Search over pressure for a target density in HfO2 (P2_1/c)

The task is to find the pressure at which the density of HfO2 (P2_1/c) reaches 10.467 g/cm³, within 0.020 g/cm³, using PBEsol calculations in GPAW. The available settings were limited to 0, 2.5, 5 and 7.5 GPa.

The first run, at 0 GPa, gives 10.170 g/cm³. With the value too low, the choice of the next setting follows from the fact that pressure raises the density. It is 5 GPa, with a result of 10.471 g/cm³.

With this value inside the tolerance, the search stops after two runs. Between the runs, an interpolation places the setting for exactly 10.467 g/cm³ near 4.93 GPa.